Search for the strain along [100] under uniaxial stress that brings the volume per atom of AlGa2In3As6 (P-4m2) to 25.53 Å³, within 0.02 Å³, using PBEsol calculations in VASP. The available settings are 0, +1.2, +2.4 and +3.6 %. No runs are possible between or beyond them.

The first calculation, at 0 %, comes out at 25.37 Å³.

As the value is too low and stretching a crystal usually gives it more volume, the search moves to +1.2 %. This gives 25.52 Å³.

That meets the target of 25.53 Å³ within tolerance. No further runs needed.